Screening crystals of three elements for a target maximum zone-centre phonon frequency without LO shift

The aim of this numerical experiment is to find, among 11 crystals of three elements, one whose maximum zone-centre phonon frequency without LO shift is 546.9 cm⁻¹ within 20.0 cm⁻¹. The maximum zone-centre phonon frequency without LO shift is calculated with PBEsol in the unnamed plane-wave code, one candidate at a time. For each candidate, the volume per atom is already known from previous calculations, as the table shows.

```
candidate,structure,volume per atom (Å³)
KYF4,R-3m,15.69
Sc2GaN3,P3m1,12.45
SrGeSn,P-6m2,28.52
MgGeO3,Cmcm,9.18
Ag2SiTe3,Cmc2_1,29.38
NbGaO4,C2/m,12.44
V2Ni2N,P4/mmm,10.75
CdGeSe2,P4/mmm,21.88
RhIrW6,Pm-3,15.29
Ti2TaSi2,P4/mbm,14.94
K4PbP2,R-3m,37.00
```

Since earlier results for crystals of three elements show a lower maximum zone-centre phonon frequency without LO shift mostly accompanying a larger volume per atom, this relation serves as a guide in the search. The first candidate is CdGeSe2, for which the maximum zone-centre phonon frequency without LO shift comes out as 157.0 cm⁻¹. This is too low, so the next candidate should have a smaller volume per atom. We choose MgGeO3, whose volume per atom is 9.18 Å³, and obtain 725.4 cm⁻¹. By a straight line through the last two results, the target lies near a volume per atom of 13.17 Å³. Sc2GaN3 comes closest among the rest (12.45 Å³) and gives 668.6 cm⁻¹. Because the last result is too high, we move to KYF4, whose volume per atom of 15.69 Å³ is larger. The calculation yields 448.1 cm⁻¹. From the last two results on a straight line, the target lies at about 14.24 Å³ in volume per atom. The run on Ti2TaSi2 (14.94 Å³) gives 477.9 cm⁻¹. The search ends here without a match. Judging from the results so far and the rule that guided the selection, the sought crystal should have a volume per atom between 12.45 Å³ and 14.94 Å³, yet none of the untried candidates falls within that interval. The closest result was that of Ti2TaSi2, with 477.9 cm⁻¹.